For HfO2 (fluorite), the width of the top valence band should reach 1.88 eV, give or take 0.01 eV. The setting varied is the isotropic strain, and each run uses LDA in the unnamed code. Runs are available only at the following settings: -3, -2.5, -2, -1.5, -1, 0, +0.5, +1.5, +2 and +2.5 %.

At 0 %, the starting point, the result is 1.90 eV. Too high so far. To find out which way to move, a second run is done at +0.5 %, with a result of 1.88 eV. The result lies within the tolerance, and the search is finished.